Finding the pressure that gives AgBr (rock salt) a target lattice parameter a

The question is at which pressure the lattice parameter a of AgBr (rock salt) reaches 5.8032 Å, within 0.0080 Å. This is answered by calculations with SevenNet-l3i5 in SevenNet. Only a fixed set of settings can be used for the runs, namely 0, 1, 2 and 4 GPa.

Starting at 0 GPa, the result is 5.8532 Å. The value so far is too high. Since pressure usually shortens the lattice parameters, the next run uses 1 GPa, which gives 5.8085 Å. That lies within the tolerance, and no further runs were needed.